For WMoSi4 (C2/m), the density of states near the Fermi level should come to 1.153 states/eV per atom, within 0.040 states/eV per atom, and the task is to find the thickness of a film with (100) faces that does this. Calculations are made with PBE in GPAW 26.7.0. Runs are possible only at the following settings: 3.9, 7.9, 11.8 and 15.7 Å.

The run at 15.7 Å comes out at 0.316 states/eV per atom. The starting point was the extreme setting, and the value it produced was too low. Because no setting lies further out, the remaining candidates are all on one side. Running 11.8 Å gives 0.433 states/eV per atom. The value changed the right way but not enough, so I go on to 7.9 Å, which gives 0.556 states/eV per atom. Closer, but not there yet. I continue to 3.9 Å and get 1.131 states/eV per atom. The result is within the tolerance, so no further runs are needed. The search took four runs in total.